Which share of Ga replaced by Al brings the volume per atom of Ga2O3 (C2/m) to 10.359 Å³, within 0.070 Å³? Calculations with PBEsol in VASP 6.6.1 can answer this. Runs are possible at 0, 25, 50, 75 and 100 % and at no other settings.

At 50 %, the calculation gives 10.100 Å³.

Because the result is too low and the trend is not yet known, I ran a second calculation at 0 %. The result was 10.579 Å³.

A straight line through the last two runs reaches the target at about 23 %. The nearest available setting is 25 %, which gave 10.234 Å³.

Between 0 % and 25 %, two adjacent settings, the result passes the target of 10.359 Å³, but neither lies within the tolerance. The search therefore concludes without a match. The nearest result is that of 25 %, at 10.234 Å³, and a straight line between the two results suggests the target would be reached at approximately 16 %.